At which strain along [1-100] under uniaxial stress does Mg2Cd3Ag3 (P-6m2) attain a volume per atom of 18.41 Å³, within a tolerance of 0.01 Å³? Calculations with PBEsol in VASP are used to answer this. The set of admissible settings is restricted to -1.6, -0.8, 0, +0.8 and +1.6 %.

An initial calculation at +0.8 % yields 18.48 Å³. The present value is too high. As stretching a crystal usually gives it more volume, the appropriate next setting is −0.8 %. The calculation at this setting gives 18.35 Å³.

A linear estimate based on the last two results places the target near −0.06 %. The run is made at the closest available setting, 0 %, and yields 18.41 Å³. The result matches the target within the tolerance, and the workflow stops after three runs.